Finding the pressure at which SrMgHfTiO6 (F-43m) reaches a target band gap

This section seeks the pressure that brings the band gap of SrMgHfTiO6 (F-43m) to 1.731 eV, within 0.007 eV. The calculations are done with PBEsol in VASP 6.6.1. Only the settings 0, 2, 4 and 8 GPa were available for the runs.

A first run is made at 0 GPa and gives 1.597 eV. Because the opening run already used the outermost setting and came out too low, the search could move in one direction only. The next run used 2 GPa, with the result 1.631 eV. Drawing a straight line through the last two results puts the target at about 7.9 GPa, so the next run is at 8 GPa, the nearest setting available. It gives 1.727 eV. Here the tolerance is met, and the search stops after three runs in total.

The table below lists all runs described above, in the order in which they were carried out.

```
pressure (GPa)  band gap (eV)
0                       1.597
2                       1.631
8                       1.727
```